The task is to find, among 9 crystals of space group P4/mmm, one whose Young's modulus is 91 GPa within 10 GPa. Candidates are calculated one by one with SevenNet-l3i5, using SevenNet.

Each candidate has a mean nearest-neighbour distance known from earlier calculations. These values appear in the following table.

| candidate | mean nearest-neighbour distance (Å) |
|---|---|
| SrCaCu2O4 | 2.110 |
| Ba3ZrHf2O9 | 2.278 |
| Sr5AlHg4 | 3.466 |
| Ba2NbRuO6 | 2.188 |
| FeCo2Ni | 2.403 |
| GeSnTe2 | 3.109 |
| HfMoCN | 2.202 |
| RbKBr2 | 3.555 |
| Al2Ni9Ge | 2.513 |

Earlier results for crystals of space group P4/mmm show that those with a larger mean nearest-neighbour distance mostly have a lower Young's modulus. This trend guides the choice of candidates.

The first candidate is FeCo2Ni, whose Young's modulus comes out at 334 GPa. This is too high, so a crystal with a larger mean nearest-neighbour distance comes next: RbKBr2, with 3.555 Å. It gives 16 GPa. Being too low, the value points to a smaller mean nearest-neighbour distance. Accordingly, GeSnTe2 (3.109 Å) is calculated next, giving 69 GPa. Since the value falls short of the target, the search moves to Al2Ni9Ge, whose mean nearest-neighbour distance of 2.513 Å is smaller. Its result is 198 GPa. In this case the search yields no crystal that meets the requirement. According to the calculations and the rule that directed the choice of candidates, the mean nearest-neighbour distance sought lies between 2.513 Å and 3.109 Å. None of the untried crystals has a value there. The closest of the results, 69 GPa, was obtained for GeSnTe2 in the course of four runs.